**Pressure as a control on the volume per atom of ScNi (CsCl type)**

The aim here is to find the pressure at which ScNi (CsCl type) attains a volume per atom of 15.059 Å³, to within 0.060 Å³. The volume per atom is computed with r2SCAN+rVV10 in VASP. It should be kept in mind that the calculations were restricted to 0, 4, 8 and 12 GPa.

At 0 GPa, the initial run returns 15.497 Å³. The current value is too high, and the physics offers a clear guide here: pressure lowers the volume per atom. Following this, the search turns to 4 GPa, where the value is 15.018 Å³. That result is close enough to the target, so no further runs are needed. In total the search took two runs.